Calculations at the PET-MAD-S 1.6 level in UPET are used here to find at which strain along [010] under uniaxial stress the volume per atom of TiTaNb2C4 (P2/m) equals 10.99 Å³, within 0.01 Å³. We can run the calculations at 0, +1.2, +2.4 and +3.6 %, and at no other settings.

Starting at 0 %, the calculation gives 10.95 Å³. Our value at this stage is too low, and stretching a crystal usually gives it more volume. The next setting is therefore +2.4 %, with a result of 11.09 Å³.

A straight line through the last two runs reaches the target at about +0.7 %. The nearest available setting is +1.2 %, which gives 11.02 Å³. At this point the search stops with no setting inside the tolerance. For the neighbours 0 % and +1.2 % the results enclose 10.99 Å³, and the nearer one is +1.2 %, with 11.02 Å³. Drawing a straight line between the two results gives about +0.7 % for the target.